The task is to find, among 13 crystals that contain lithium, a crystal with an effective hole mass of 0.759 mₑ give or take 0.070 mₑ. We work through the candidates one by one, using PBEsol in VASP.

Here are the values of minimum direct gap for the candidates, known from earlier calculations.

```
candidate,structure,minimum direct gap (eV)
Li2Nb2S3O3,R3,1.02
Li2LaAlO4,C2/m,3.07
KLiTa2S6,R3,0.72
LiAg3O2,Ibam,0.82
SrLiIn3P4,P-43m,0.41
LiPt2S3,R-3m,0.78
Li2NbVO6,P4/m,0.98
LiScZr2O6,I-42m,3.23
LiVO3,R-3,2.60
LiInSe2,Pna2_1,1.65
CsLiPb2Br6,P4/mmm,1.50
LiAlF4,Cmmm,7.46
Li3BiSe3,R3c,2.34
```

Earlier results for crystals that contain lithium show that those with a larger minimum direct gap mostly have a larger effective hole mass as well. We use this to guide the choice among the candidates. First up is CsLiPb2Br6. Its effective hole mass is 0.152 mₑ. That is too low, so next we take a crystal with a larger minimum direct gap: Li2LaAlO4, whose minimum direct gap is 3.07 eV. It gives 1.321 mₑ. From a straight line through the previous two results, the target should sit at a minimum direct gap near 2.32 eV. The best match left is Li3BiSe3, whose minimum direct gap is 2.34 eV, and it gives 0.710 mₑ. With that, this crystal meets the target of 0.759 mₑ, and no further candidates need checking.